### Finding the strain along [001] under uniaxial stress that gives BeCl2 (Ibam) the wanted effective electron mass

The task here is to find the strain along [001] under uniaxial stress at which BeCl2 (Ibam) has an effective electron mass of 0.560 mₑ, allowing 0.030 mₑ either way. The calculations use rev-vdW-DF2 in VASP 6.6.1. I can only run the calculation at the following settings: 0, +1.5, +3 and +4.5 %.

My first run is at 0 %. The result is 0.637 mₑ.
At the extreme setting I started from, the result was too high. With just one direction left open, +1.5 % is next, and it gives 0.509 mₑ.
I have to stop here without a setting that works. The target, 0.560 mₑ, falls between the results for 0 % and +1.5 %, and these are adjacent settings. The nearer result belongs to +1.5 % (0.509 mₑ). Linear interpolation gives about +0.9 % for the target.